## A search over the biaxial strain in the (001) plane for a wanted density of Si3SnO8 (C2)

Target: a density of 2.987 g/cm³ for Si3SnO8 (C2), within 0.020 g/cm³, reached by adjusting the biaxial strain in the (001) plane. Method: rigid-ion Morse, in LAMMPS. We can perform runs at 0, +1.5, +3 and +4.5 %, but at no other settings.

We begin at 0 %, which yields 3.100 g/cm³. Because stretching a crystal usually lowers its density, a result that is too high tells us which side to search next. The protocol takes +1.5 % and obtains 2.995 g/cm³. This value satisfies the tolerance, so the protocol stops at this point.